**Determination of the biaxial strain in the (11-20) plane that yields a prescribed band gap in Li2TiMoO6 (R3)**

At which biaxial strain in the (11-20) plane does the band gap of Li2TiMoO6 (R3) come to 2.655 eV, within 0.001 eV? This is determined below with PBE in VASP. The settings considered here are restricted to -3, -1.5, 0, +1.5 and +3 %.

A first calculation at 0 % gives 2.645 eV. The value is too low. To determine which way the setting should be changed, a further run is performed at +3 %, which gives 2.657 eV. The results at 0 % and +3 % enclose the target. A run at +1.5 %, between the two, gives 2.655 eV. This lies within the tolerance, and the search was concluded after three runs.